Which of 15 crystals of space group P3m1 has a c-axis lattice thermal conductivity at 300 K of 43.28 W/(m K), within 3.00 W/(m K)? The c-axis lattice thermal conductivity at 300 K is calculated for one candidate at a time, with PET-MAD-S 1.6 in UPET.

For each candidate, earlier calculations provide the transverse speed of sound. These values are given in the table.

\begin{tabular}{lr}
\hline
candidate & transverse speed of sound (km/s) \\
\hline
BeHgS2 & 2.3 \\
Al2GaSbAs2 & 2.8 \\
ZnHgS2 & 1.8 \\
Si11Sn & 4.2 \\
In6SbAs3P2 & 2.2 \\
MgGeN2 & 4.4 \\
Al2InAsP2 & 3.2 \\
AlGa5As2P4 & 3.3 \\
AlGa2InSb4 & 2.2 \\
SiC & 7.2 \\
ScAlGaN3 & 5.3 \\
GaInN2 & 3.4 \\
GaAlAs2 & 3.0 \\
B3SbAsP & 4.7 \\
Al3Ga3AsP5 & 3.7 \\
\hline
\end{tabular}

We choose candidates using a trend in earlier results for crystals of space group P3m1. In these, the c-axis lattice thermal conductivity at 300 K is mostly higher when the transverse speed of sound is higher.

We start with B3SbAsP, which gives 87.26 W/(m K). Since the value is too high, we move to a lower transverse speed of sound. The candidate is Si11Sn (4.2 km/s), which gives 15.85 W/(m K). A straight line through the last two points suggests a transverse speed of sound of about 4.4 km/s. The candidate left that comes nearest is MgGeN2, with 4.4 km/s. It gives 43.86 W/(m K). The result is close enough to the target of 43.28 W/(m K). This crystal is the answer, found after three runs.